### Finding the biaxial strain in the (0001) plane that sets the volume per atom of HfZnCdGeO6 (R3)

Here the biaxial strain in the (0001) plane is varied until the volume per atom of HfZnCdGeO6 (R3) lies within 0.01 Å³ of 11.40 Å³. Every run uses PBE and the program GPAW. We are restricted to the settings 0, +0.75, +1.5 and +2.25 %, since runs are possible at these and at no others.

Starting at +1.5 %, the result is 11.58 Å³.

It is known that stretching a crystal usually gives it more volume. With the present result too high, that points us towards +0.75 %, and the calculation there gives 11.49 Å³.

From a linear estimate, about 0.00 % should hit the target. The closest available setting is 0 %, and its result is 11.40 Å³.

With 11.40 Å³ at 0 %, the target of 11.40 Å³ is met. In total three runs were needed.